Among 16 films that contain tungsten, one with a density of states near the Fermi level of 0.600 states/eV per atom, within 0.020 states/eV per atom, is sought. Calculations with r2SCAN in VASP are run one candidate at a time. The mean nearest-neighbour distance of every candidate is known from earlier calculations. We list them below.

```
candidate        crystal structure    film  mean nearest-neighbour distance (Å)
TiWSi2(100)                 Pmn2_1   6.0 Å                                 2.45
AuW(110)                 CsCl type   9.0 Å                                 2.73
Ta2W2Mo3(110)                 C2/m   8.7 Å                                 2.64
WMoN2(11-20)                 P-6m2   7.1 Å                                 2.11
W6C5(110)                     C2/m   4.4 Å                                 2.02
WN(11-20)                  WC type   5.7 Å                                 2.11
W2MoSi4Ge2(010)               C2/m   4.6 Å                                 2.51
TaWN2(11-20)                 P-6m2   4.3 Å                                 2.10
Ta2W2CN3(100)                 Imm2   4.4 Å                                 2.07
Ta3WN4(100)                   Imm2   5.8 Å                                 2.10
VWSi2Ge2(110)               P4/mmm   6.8 Å                                 2.53
NbW(010)                      Cmme   6.8 Å                                 2.74
W3MoSi8(010)                  Cmmm   3.9 Å                                 2.49
AgW3(010)                     Immm   6.6 Å                                 2.69
WP(001)                       Pnma   6.2 Å                                 2.45
WMo5(100)                     C2/m  15.4 Å                                 2.64
```

For films that contain tungsten, earlier results link the mean nearest-neighbour distance and the density of states near the Fermi level. A larger mean nearest-neighbour distance mostly means a higher density of states near the Fermi level. The choice of candidates follows this rule. We start with WN(11-20), which gives 0.237 states/eV per atom. The result is below the target. The next choice is VWSi2Ge2(110), with a larger mean nearest-neighbour distance of 2.53 Å. It gives 0.861 states/eV per atom. The result is above the target. The next choice is TiWSi2(100), with a smaller mean nearest-neighbour distance of 2.45 Å. It gives 0.612 states/eV per atom. This matches the target of 0.600 states/eV per atom. The search stops with this crystal.